Using PBE in CP2K 2026.2, we search for the share of Zr replaced by Sn that brings the volume per atom of Zr3HfO8 (C2/m) to 12.90 Å³, accepting any result within 0.01 Å³. The setup allows runs at 0, 33.3, 66.7 and 100 % only, and nothing in between.

Our first calculation was done at 33.3 %. It gives 12.97 Å³. Too high, and with one run we do not know in which direction to change the setting. The second run, at 0 %, gives 13.01 Å³. Drawing a straight line through the last two results puts the target at roughly 92 %. The next run was therefore at 100 %, the nearest available setting, and gives 12.81 Å³. A straight line through the last two runs reaches the target at about 55 %. The nearest setting available is 66.7 %, and it gives 12.90 Å³. This result is inside the tolerance, so the search is complete.